### Identifying a crystal with a given net spin moment per atom among crystals of the CsCl type

Which of 10 crystals of the CsCl type has a net spin moment per atom of 3.87 μB (tolerance 0.10 μB)? Candidates are evaluated sequentially with r2SCAN in VASP 6.6.1. Crystal structures were relaxed beforehand with PBEsol.

Previously calculated densities of states near the Fermi level for all candidates are as follows.

| candidate | DOS within 0.2 eV of the Fermi level (states/eV per atom) |
|---|---|
| CoRh | 0.65 |
| CoPd | 0.76 |
| TmZn | 3.57 |
| CoCu | 0.83 |
| FeNi | 1.24 |
| GdCd | 0.61 |
| GdCu | 0.78 |
| CoRu | 1.26 |
| MnCo | 0.74 |
| GdZn | 0.63 |

Earlier results for crystals of the CsCl type show that a higher density of states near the Fermi level mostly accompanies a smaller net spin moment per atom. This trend guides the choice of candidates. Starting with MnCo, the net spin moment per atom is 2.03 μB. The result is too low. Next is a crystal with a lower density of states near the Fermi level: GdCd, with 0.61 states/eV per atom. It gives 3.90 μB. The crystal therefore matches the target of 3.87 μB within tolerance, after two runs.